We want the share of S replaced by Cl at which WMoS4 (P-6m2) has a distance to the site's neighbours of 2.500 Å, within 0.008 Å. The calculations for this are done with r2SCAN+D3(BJ) in VASP 6.6.1. One practical point before we go on: calculations can be done only at 0, 2.78, 6.25 and 25 %.

We start at 25 % and get 2.563 Å. Here is what we know so far: the first run used the end of the range, and its value is too high. The remaining settings all lie on one side of it. Trying 6.25 % next, we get 2.528 Å. Good direction, but not enough. We try 2.78 %, further on, which gives 2.500 Å. The run at 2.78 % gives 2.500 Å, which meets the target. We can stop here, after three runs.